At what share of Si replaced by Ge does the effective hole mass of SiO2 (P4_12_12) come to 2.95 mₑ (within 0.01 mₑ)? To find out, we ran PBE calculations in VASP 6.6.1. Only a fixed set of settings is available for runs, namely 0, 25, 50, 75 and 100 %.

The first result, at 75 %, is 2.92 mₑ. That is too low, and from one run we cannot tell which way to go, so the second run is at 100 %. It gives 2.95 mₑ. That lands within the tolerance, so we are done after two runs.